Selecting from crystals that contain tellurium by shear modulus

The question was which of 10 crystals that contain tellurium came to a shear modulus of 31.86 GPa, within 0.60 GPa. Candidates were calculated one after the other with Stillinger-Weber in LAMMPS 22 Jul 2025.

For each candidate the volume per atom had been calculated before. The table gives these values.

| candidate | volume per atom (Å³) |
|---|---|
| ZnCd4HgTe6 (Pm) | 32.931 |
| Zn4Te3S (Cm) | 26.092 |
| Hg6Te3SeS2 (P31m) | 29.625 |
| Cd6Te2SeS3 (Pmm2) | 28.118 |
| Zn2CdHgTe4 (Cm) | 30.951 |
| Hg4TeS3 (I-42m) | 27.039 |
| Zn4Cd2Te2SeS3 (Cm) | 24.654 |
| Cd3HgTeS3 (Cm) | 26.914 |
| ZnCd7TeSe3S4 (Pm) | 26.320 |
| Zn2HgTe3 (P1) | 28.420 |

Previous results for crystals that contain tellurium had shown that the shear modulus was mostly lower where the volume per atom was larger. This was used to pick candidates.

The search began with Cd6Te2SeS3. Result: 28.84 GPa.

To bring the value up toward the target, a smaller volume per atom was tried: Hg4TeS3, at 27.039 Å³, which gave 20.84 GPa.

The run on Hg4TeS3 did not follow the rule of thumb and took the result away from the target. Other factors besides the volume per atom were at work. The search went on. Result too low. Moved to a smaller volume per atom with Zn4Cd2Te2SeS3 (24.654 Å³): 31.93 GPa.

The value fell within the tolerance, so the search ended with this crystal.